The question here is at which pressure the mean nearest-neighbour distance of AlGa3B2N6 (Cm) comes within 0.001 Å of 1.685 Å. I answered it with PET-OMAD-S calculations in UPET 0.3.1. The answer has to come from runs at 0, 4, 8 and 12 GPa, as I cannot run at any other setting.

At 0 GPa, the first run gives 1.703 Å. The current value is too high. From physics, pressure usually brings the atoms closer together. The next setting is therefore 8 GPa, and there the value is 1.688 Å.

The last step went the right way but not far enough, so I ran 12 GPa, further on. It gives 1.681 Å. I stopped without a setting that matches. The target, 1.685 Å, falls between the results at 8 GPa and 12 GPa, which are adjacent, and neither is close enough. The nearest result belongs to 8 GPa and is 1.688 Å. Joining the two results by a straight line, I estimate that 1.685 Å would be reached at about 9.7 GPa.